This part of the report searches for the strain along [001] under uniaxial stress that gives Ni3IrSi2Ge2 (Pm) a transverse strain of -0.407 %, within 0.080 %, based on calculations with PBEsol in VASP. Only the settings -2.4, -1.2, +1.2 and +2.4 % were available for the runs.

Starting at +2.4 %, the calculation returns -0.784 %. It is known that a crystal that is stretched in one direction usually shrinks across it. As the current value was too low, this pointed towards -1.2 %, and that run returned 0.406 %. From a linear estimate based on the last two runs, the target should be reached at about +1.3 %. Running at the nearest available setting, +1.2 %, gives -0.401 %. That is within the tolerance, so this run concluded the search.

For reference, every run from this search is collected in the following table, in the order they were made.

```
strain (%)  transverse strain (%)
2.4                        -0.784
-1.2                        0.406
1.2                        -0.401
```